### The ionisation energy of films that contain gallium: finding a match to a target

With HSE06@PBE in GPAW 26.7.0, the ionisation energy of 11 films that contain gallium is calculated in turn to find one within 0.02 eV of 6.03 eV. Before these calculations, all structures had been relaxed with PBEsol.

Earlier calculations give the band gap of each candidate:

| candidate | crystal structure | film | band gap (eV) |
|---|---|---|---|
| GaAlSb2(11-20) | P3m1 | 4.3 Å | 1.961 |
| GaBN2(11-20) | R3m | 8.6 Å | 3.373 |
| GaAlAs2(11-20) | R3m | 6.0 Å | 0.824 |
| Al2GaAs3(11-20) | P3m1 | 4.0 Å | 2.468 |
| GaAlP2(11-20) | – | 8 Å, P at the surface | 2.009 |
| AlGa4N5(100) | I-4 | 3.5 Å | 1.538 |
| GaAgSe2(110) | I-42d | 8.4 Å | 2.368 |
| Ga5Sb4As(100) | I-4 | 19.0 Å | 1.121 |
| GaIn2P3(11-20) | P3m1 | 6.1 Å | 1.167 |
| Al2GaAs2P(11-20) | P3m1 | 4.0 Å | 2.605 |
| Al2GaP3(100) | Imm2 | 7.7 Å | 2.093 |

Earlier results for films that contain gallium show that those with a larger band gap mostly have a higher ionisation energy. This guides the choice.

The search starts with GaAlSb2(11-20): 5.52 eV. The value is too low, so GaBN2(11-20) is tried next for its larger band gap of 3.373 eV. It gives 6.11 eV. This is above the target. A candidate with a smaller band gap should help, and Al2GaAs2P(11-20) has one, at 2.605 eV. Its result is 6.02 eV. Being close enough to 6.03 eV, this crystal ends the search.